Which of 9 crystals that contain oxygen had a minimum direct gap of 2.56 eV, within 0.10 eV? The minimum direct gap was calculated for one candidate at a time with BLYP in VASP. Before these calculations, the crystal structures had been relaxed with PBEsol. The table gives the mean atomic mass of each candidate, known in advance.

| candidate | structure | mean atomic mass (u) |
|---|---|---|
| ZrTiO4 | I-4m2 | 34 |
| ZrHfTi2O8 | Pmm2 | 41 |
| SrTeO3 | P2_1/m | 53 |
| Si3GeO8 | P3m1 | 24 |
| GeC3O8 | C2 | 20 |
| SiC3O8 | C2 | 16 |
| SnC3O8 | C2 | 24 |
| TiC3O8 | C2 | 18 |
| NaBiO3 | R-3 | 56 |

The choice of candidates drew on a pattern seen earlier in crystals that contain oxygen: where the mean atomic mass was higher, the minimum direct gap was mostly smaller.

GeC3O8 was calculated first. Its minimum direct gap came to 4.29 eV. With the result too high, the next pick was ZrTiO4, whose mean atomic mass was higher at 34 u. It gave 2.55 eV. The match was close enough to 2.56 eV, and the search among the crystals ended with this one.